The aim here is to find, among 8 crystals that contain iron, one with a volume per atom of 13.63 Å³ to within 0.10 Å³. Each candidate gets its own PBEsol calculation in VASP, one after the other. The table gives the known mean atomic mass of each candidate.

<table>
<tr><th>candidate</th><th>structure</th><th>mean atomic mass (u)</th></tr>
<tr><td>FeNiRu2</td><td>C2/m</td><td>79.2</td></tr>
<tr><td>CrFeRh4Ge2</td><td>R-3m</td><td>83.1</td></tr>
<tr><td>Mn3Fe3Sn2</td><td>P-6m2</td><td>71.2</td></tr>
<tr><td>Fe3Pd4Pt</td><td>Pmmm</td><td>98.5</td></tr>
<tr><td>FePt2Mo</td><td>Pmmm</td><td>135.5</td></tr>
<tr><td>Cd2Fe3Co3C2</td><td>P4mm</td><td>59.3</td></tr>
<tr><td>Fe3NiP</td><td>Pm-3m</td><td>51.4</td></tr>
<tr><td>FeCo2</td><td>I4/mmm</td><td>57.9</td></tr>
</table>

Previous calculations on crystals that contain iron show a pattern: where the mean atomic mass is higher, the volume per atom is mostly larger as well. This steers our choice. We began with FeCo2, whose volume per atom comes out at 10.66 Å³. Too low. Going to a higher mean atomic mass, we tried FePt2Mo (135.5 u) and got 14.12 Å³. The value is too high, so we went for Fe3Pd4Pt, which has a lower mean atomic mass of 98.5 u. It gives 13.66 Å³. This crystal meets the target of 13.63 Å³, which completes the search.